At what biaxial strain in the (0001) plane does GaAs (wurtzite) get a strain normal to the plane of 0.37 %, within 0.07 %? Calculations with GFN1-xTB in tblite answer that. As for the grid, it covers -1.5, -0.75, +0.75 and +1.5 % and nothing in between, since no other settings could be run.

Starting at +0.75 %, the result is −0.34 %. The value so far is too low. Since a crystal that is stretched in a plane usually gets thinner across it, the next setting to try is −1.5 %, which gave 0.67 %. Based on a straight line through the previous two runs, about −0.83 % should do it. Running at −0.75 %, the nearest option, gives 0.33 %. Close enough: the result is within tolerance, and three runs were needed in total.

For reference, this table lists every run from the steps above, in order.

| strain (%) | normal strain (%) |
|---|---|
| 0.75 | −0.34 |
| −1.5 | 0.67 |
| −0.75 | 0.33 |